Question: at which biaxial strain in the (010) plane does the mean nearest-neighbour distance of TiW (Cmmm) reach 2.7782 Å, within 0.0005 Å? We answer this with EAM calculations in LAMMPS. Runs can be done at -0.8, 0, +0.8 and +1.6 % and nowhere else. Any answer has to come from one of these settings.

The search begins at 0 %, with a result of 2.7817 Å. The value is above the target. To find the direction, a second run is made at −0.8 %. The result is 2.7846 Å. A straight line through the last two points hits the target near +0.97 %. Running at +0.8 %, the closest setting, gives 2.7784 Å. That is within the tolerance of the target. The search ends here.